Target: band gap of 1.5 eV ± 0.1 eV among 13 films that contain gallium. Candidates are calculated one by one with LDA in CP2K.

Each candidate's mean nearest-neighbour distance is already known from earlier calculations, as listed below.

```
candidate           crystal structure                     film  mean nearest-neighbour distance (Å)
GaInSbN(11-20)                    R3m                    3.9 Å                                 2.08
GaN(110)                  zinc blende                    8.0 Å                                 1.89
Ga2BSb2As(100)                   Imm2                    5.9 Å                                 2.26
Al5Ga3B2N10(11-20)                  –    8 Å, B at the surface                                 1.73
AlGaPN(11-20)                     R3m                    3.5 Å                                 1.92
Zr5Ga9Cd6(100)                      –  10 Å, Cd at the surface                                 2.78
Al2GaNi2(11-20)                  P3m1                    8.0 Å                                 2.36
GaTlAsP(11-20)                    R3m                    8.3 Å                                 2.41
AlGa4Sb5(100)                    Imm2                    4.3 Å                                 2.58
GaIn2As3(100)                    Imm2                    8.4 Å                                 2.49
Ga2O3(0001)                      R-3c                    6.7 Å                                 1.86
AlGaCu2O4(10-10)                P-3m1                    7.6 Å                                 1.85
GaAlN2(11-20)                    P3m1                    7.9 Å                                 1.84
```

For films that contain gallium, earlier results link mean nearest-neighbour distance and band gap: where the mean nearest-neighbour distance is larger, the band gap is mostly smaller. This sets the order of the search.

The search starts at GaIn2As3(100), which gives a band gap of 0.9 eV. Below target. Next is Ga2BSb2As(100), with a smaller mean nearest-neighbour distance of 2.26 Å: 0.0 eV. Ga2BSb2As(100) does not follow the trend in mean nearest-neighbour distance and moves away from the target. Proceeding with the remaining candidates. To bring the value up, Al5Ga3B2N10(11-20) is chosen for its smaller mean nearest-neighbour distance (1.73 Å). Result: 2.2 eV. A linear estimate puts the target at a mean nearest-neighbour distance of about 1.90 Å. GaN(110) comes nearest with 1.89 Å and yields 1.5 eV. This crystal matches the target within the tolerance, which ends the search after four runs.